**Finding the share of Pt replaced by Pd that gives PtSi2 (Pnnm) the wanted volume per atom**

I want to know at which share of Pt replaced by Pd the volume per atom of PtSi2 (Pnnm) comes to 15.70 Å³, within 0.01 Å³. To find out, I run PBEsol calculations in the unnamed code. For this question, I am limited to 0, 25, 50, 75 and 100 %.

I start with a run at 75 % and obtain 15.60 Å³. Since the result lies below the target and one run says nothing about the direction, I add a run at 50 %, which gives 15.66 Å³. Fitting a straight line through the two latest runs, I estimate 33 %. At 25 %, the closest setting available, the value is 15.70 Å³. This is within the tolerance, so the search ends here.